### Adjusting strain along [001] under uniaxial stress to reach a chosen volume per atom for ZrHf3O8 (I-42m)

The question is at what strain along [001] under uniaxial stress the volume per atom of ZrHf3O8 (I-42m) reaches 10.614 Å³, to within 0.010 Å³. It is answered by calculations with PBEsol in VASP 6.6.1. We can run at -3, -2, -1 and 0 % and at no other settings.

First run at 0 %: 10.867 Å³. Current result too high. Physically, stretching a crystal usually gives it more volume. That points towards -2 %, which returns 10.699 Å³. The last two runs, joined by a straight line, point to roughly -3.0 %. Running at -3 %, the nearest available, gives 10.616 Å³. This meets the target of 10.614 Å³ to within the tolerance, and the search ends.